Selection by bulk modulus among crystals of space group P4/nmm

Target: a bulk modulus of 208.09 GPa within 7.00 GPa, among 13 crystals of space group P4/nmm. Each candidate is calculated in turn with PET-OMat-S in UPET 0.3.1.

Earlier calculations provide the volume per atom of every candidate, listed below.

```
candidate  volume per atom (Å³)
CoPt                       13.4
CoRu                       12.4
CaLiBi                     26.9
ScHfSn                     23.4
ZrTiCu                     17.5
MnCrCoRh                   12.9
YMgBiSb                    27.1
CaMnZn                     21.5
TaPt                       17.0
TaNb                       18.3
SrClF                      20.4
HfTiSi                     17.3
NaSrP                      33.3
```

Among crystals of space group P4/nmm, those with a larger volume per atom have mostly had a lower bulk modulus in earlier results, and the choice of candidates follows this. SrClF comes first and gives 47.19 GPa. The result is too low, so CoRu follows, with a smaller volume per atom of 12.4 Å³. It yields 202.48 GPa. The value falls inside the tolerance, so the search stops with this crystal.